For HfPbO3 (cubic perovskite), the pressure is varied until the lattice parameter a is 4.0796 Å within 0.0050 Å. All runs use r2SCAN in VASP 6.6.1. The settings open to calculation are 0, 4, 8 and 16 GPa, and no others.

First run at 8 GPa: 4.0561 Å.

The value so far is too low. Since pressure usually shortens the lattice parameters, the next run uses 4 GPa, which gives 4.0818 Å. This is within the tolerance. The search is complete after two runs.